Among 17 crystals that contain selenium, the aim was to find one with an effective electron mass of 0.337 mₑ within 0.040 mₑ. The effective electron mass was calculated for one candidate at a time with PBEsol in GPAW. The geometries used here were taken from earlier relaxations with PBE.

Previously calculated values of the band gap for the candidates are summarised below.

| candidate | structure | band gap (eV) |
|---|---|---|
| MgPbSeS | R3m | 0.71 |
| VCu3SeS3 | R3m | 0.88 |
| AlInCu2Se4 | P-3m1 | 0.38 |
| MgZnCd8Se10 | Pm | 0.52 |
| Mg3Se2S | Imm2 | 2.51 |
| TeSeO6 | P2_1/c | 0.83 |
| Zn3CdTe2Se2 | Cmm2 | 0.55 |
| MgCd2HgSe4 | Pmm2 | 0.39 |
| Zn4TeSe2S | Aem2 | 1.03 |
| NaLi2ZrCuSe4 | P-42m | 1.98 |
| Mn2SeS | C222 | 1.04 |
| Mg4Zn4Te7Se | Pm | 1.04 |
| BiSb3Te4Se2 | Pm | 0.39 |
| In2SeS | Pmn2_1 | 1.18 |
| K8SeO3 | Pm-3m | 1.36 |
| MgZn3Se4 | P3m1 | 1.23 |
| NaLi2TiCuSe4 | P-42m | 1.49 |

For crystals that contain selenium, previous results indicated that a larger band gap was mostly accompanied by a larger effective electron mass. This trend was used to choose the next candidate.

A first calculation for MgZn3Se4 yielded an effective electron mass of 0.102 mₑ.

Since the value fell short of the target, the next candidate had a larger band gap. This was NaLi2TiCuSe4 (1.49 eV), which gave 1.115 mₑ.

The straight line through the previous two results reached the target at a band gap of about 1.29 eV. Among those left, K8SeO3 was nearest, at 1.36 eV, and its result was 0.357 mₑ.

This value agreed with the target of 0.337 mₑ within the tolerance, and the crystal was taken as the one sought.